Screening crystals that contain gallium for a chosen density

Among 13 crystals that contain gallium, we look for a density of 3.473 g/cm³ within 0.100 g/cm³. Candidates are run one after another, with PBE in VASP 6.6.1. Each candidate's mean atomic mass is given here:

\begin{tabular}{lr}
\hline
candidate & mean atomic mass (u) \\
\hline
Al2GaSb3 (P6\_3mc) & 81 \\
GaSb2 (Pn-3m) & 104 \\
YGa3Te (P4mm) & 85 \\
GaO3 (P-3m1) & 29 \\
GaSb (rock salt) & 96 \\
GaP2 (P-3m1) & 44 \\
AlGaOs (I4mm) & 96 \\
Ga3N2 (R-3c) & 47 \\
Ga2PN (Cm) & 46 \\
Al2GaP3 (P3m1) & 36 \\
Ga2SnO2 (I4/mmm) & 58 \\
GaBiSe4 (P4mm) & 99 \\
MgGa2S5 (P6/mmm) & 41 \\
\hline
\end{tabular}

In crystals that contain gallium, a higher density mostly goes with a higher mean atomic mass, according to earlier results. This guides the search.

The first candidate is MgGa2S5. Its density comes out as 2.082 g/cm³.

Below target. Ga2SnO2 has a higher mean atomic mass, 58 u, and gives 5.715 g/cm³.

The linear estimate is a mean atomic mass of about 48 u. The closest remaining candidate is Ga3N2, at 47 u, which gives 4.795 g/cm³.

The value is above the target. We move to a lower mean atomic mass and try GaP2 (44 u), which gives 3.494 g/cm³.

This is the crystal we wanted. We stop here.